# Crystals of space group R-3: selecting by mean nearest-neighbour distance

Question: which of 11 crystals of space group R-3 has a mean nearest-neighbour distance of 2.292 Å, within 0.030 Å? The mean nearest-neighbour distance is calculated with vdW-DF-C09 in SIESTA 5.4.2, one candidate at a time. Candidates and their known mean atomic mass:

<table>
<tr><th>candidate</th><th>mean atomic mass (u)</th></tr>
<tr><td>LaScB2O6</td><td>30.15</td></tr>
<tr><td>La2ScAlO6</td><td>44.58</td></tr>
<tr><td>NiPtF6</td><td>45.97</td></tr>
<tr><td>CaCdC2O6</td><td>27.25</td></tr>
<tr><td>Ba2TaBiO6</td><td>76.06</td></tr>
<tr><td>Ba2BiSbO6</td><td>70.14</td></tr>
<tr><td>Ba2LaTaO6</td><td>69.05</td></tr>
<tr><td>VMnB2O6</td><td>22.35</td></tr>
<tr><td>Li2TaNbO6</td><td>38.37</td></tr>
<tr><td>BaBiO3</td><td>78.86</td></tr>
<tr><td>Ba2LaSbO6</td><td>63.13</td></tr>
</table>

The choice rests on earlier results for crystals of space group R-3. In these, the mean atomic mass and the mean nearest-neighbour distance mostly rise together. NiPtF6 is calculated first. It gives 1.969 Å. Too low. Next comes a crystal with a higher mean atomic mass, Ba2LaTaO6 (69.05 u). Result: 2.177 Å. The result is below the target. So the next pick is Ba2TaBiO6, with a higher mean atomic mass of 76.06 u. It gives 2.170 Å. The result for Ba2TaBiO6 moved away from the target. This goes against the rule of thumb. So the mean atomic mass is not all that counts. The search goes on. Since the result is too low, the next candidate has a higher mean atomic mass. This is BaBiO3, with 78.86 u. Its result: 2.287 Å. That is close enough to 2.292 Å. This crystal is the answer.